This section identifies which of 13 crystals of space group P-6m2 has a density of 4.01 g/cm³, within 0.40 g/cm³. The density is calculated for one candidate at a time with AM05 in VASP 6.6.1.

The candidates and their previously known mean atomic mass are as follows.

| candidate | mean atomic mass (u) |
|---|---|
| ZrTiN2 | 41.8 |
| ZrCo6Si2Ge4 | 60.9 |
| SiGe | 50.4 |
| TiCo6Si2Ge4 | 57.6 |
| Ge2Sn | 88.0 |
| SrPbP | 108.6 |
| HfCo6Si2Ge4 | 67.6 |
| PdPt5 | 180.3 |
| Sc3Mn3Sn2 | 67.1 |
| Cu3Au | 96.9 |
| LiTaNCl | 59.3 |
| Ag3Au | 130.1 |
| BaAlSi | 64.1 |

In earlier work on crystals of space group P-6m2, crystals with a higher mean atomic mass were mostly found to have a higher density. The search uses this tendency to select candidates.

The search begins with Sc3Mn3Sn2, whose density comes out as 6.16 g/cm³. A result above the target calls for a crystal with a lower mean atomic mass. The next candidate, SiGe (50.4 u), gives 3.93 g/cm³. This crystal is therefore the one sought, and the search ends.